We seek, among 11 crystals of space group C222 that contain silicon, a crystal whose minimum direct gap is 1.2 eV, to within 0.2 eV. Candidates are calculated one after another with HSE06 in VASP. The calculations start from structures relaxed with another method, PBEsol. The candidates and their known mean atomic masses appear in the table.

| candidate | mean atomic mass (u) |
|---|---|
| TiSi2O6 | 22.23 |
| WMo2Si6 | 60.47 |
| Si2SnO6 | 30.10 |
| ZrSi2O6 | 27.04 |
| SiC2O6 | 16.46 |
| TiSi3O8 | 21.68 |
| Cr2WSi6 | 50.70 |
| WSi2O6 | 37.33 |
| HfSi3O8 | 32.56 |
| Ti2SiO6 | 24.42 |
| HfSi2O6 | 36.74 |

Among crystals of space group C222 that contain silicon, a higher mean atomic mass has in earlier results mostly gone together with a smaller minimum direct gap. The search draws on this tendency.

The search starts with Si2SnO6. The result is 5.1 eV. This is too high, so a crystal with a higher mean atomic mass comes next. It is WMo2Si6, with a mean atomic mass of 60.47 u, and it gives 1.1 eV. This value is close enough to the target of 1.2 eV. The search among the crystals ends here.